### The mean nearest-neighbour distance of crystals that contain iron and a search for a chosen value

Which of 12 crystals that contain iron has a mean nearest-neighbour distance of 2.0619 Å, within 0.0200 Å? To find out, we calculate the mean nearest-neighbour distance with PET-OMat-S in UPET, one candidate at a time. For each candidate we already know the mean atomic mass, as the following table shows.

```
candidate          mean atomic mass (u)
Y2MnFeO6 (Fm-3m)                  38.46
ZrFeF6 (Fm-3m)                    32.63
Fe2RuBiO6 (R3)                    51.77
Fe4Ni (I4/mmm)                    56.41
MnFeGe4 (I422)                    66.88
Fe2NiRu (P4/mmm)                  67.86
Li3FeN2 (Ibam)                    17.45
MnFeP (P4/nmm)                    47.25
NbFeB (P-62m)                     53.19
Mg3Fe3As4 (P-43m)                 54.01
Fe3Co4Pd (Pm)                     63.71
Fe2CoNi2 (R3m)                    57.60
```

Our choice was guided by earlier results for crystals that contain iron, which show that those with a higher mean atomic mass mostly also have a larger mean nearest-neighbour distance. We begin the search with ZrFeF6 and obtain a mean nearest-neighbour distance of 2.0335 Å. That is too low. The next candidate should have a higher mean atomic mass, so we choose MnFeP, with 47.25 u, and obtain 2.2495 Å. Drawing a straight line through the last two results, we expect the target near a mean atomic mass of 34.55 u. The closest remaining candidate is Y2MnFeO6 (38.46 u), which yields 2.0604 Å. This crystal is therefore the one we set out to find, with 2.0619 Å as the target, and no further candidates needed checking.